Which of 15 crystals of space group Pm has a volume per atom of 11.630 Å³, within 0.800 Å³? I calculated the volume per atom with PBE in VASP 6.6.1, one candidate at a time. I started from the known mean atomic mass of each candidate:

| candidate | mean atomic mass (u) |
|---|---|
| ScGa2BP4 | 39.89 |
| NiPdPt6Si8 | 97.52 |
| W2GeSnO10 | 51.36 |
| Ga4In6Sb3AsP6 | 79.69 |
| GaAl3As4 | 56.29 |
| Cd4TeSe2S | 95.91 |
| Ni3PdSi4 | 49.35 |
| Al6SbAs2P3 | 43.87 |
| NbIr2MoO8 | 58.44 |
| Mg2ZnCdO4 | 36.30 |
| Ho9Er3Mn2Bi4 | 162.89 |
| CrFe3P2 | 46.91 |
| CoPtRu2Si4 | 71.06 |
| Sc3B5As8 | 49.27 |
| NbSbTe5 | 121.81 |

Earlier results offer a useful hint for crystals of space group Pm. Those with a higher mean atomic mass mostly also have a larger volume per atom, so I chose with that in mind.

The first candidate is CoPtRu2Si4, and its volume per atom comes out as 13.532 Å³. That is too high, so next comes a crystal with a lower mean atomic mass: NbIr2MoO8, with 58.44 u. It gives 11.412 Å³. So this is the crystal the search was meant to find.